Finding the biaxial strain in the (001) plane that gives BaNiSnTe4 (I-4) a target mean nearest-neighbour distance

Aim: find the biaxial strain in the (001) plane at which BaNiSnTe4 (I-4) has a mean nearest-neighbour distance of 2.7532 Å, within 0.0005 Å, using PBE in VASP. Runs are possible only at -0.75, 0, +0.75 and +1.5 %.

The first run, at 0 %, gives 2.7566 Å.

The value so far is too high. Since stretching a crystal usually moves its atoms apart, the next run uses -0.75 %, which gives 2.7532 Å. This is within tolerance of the target, so the search ends.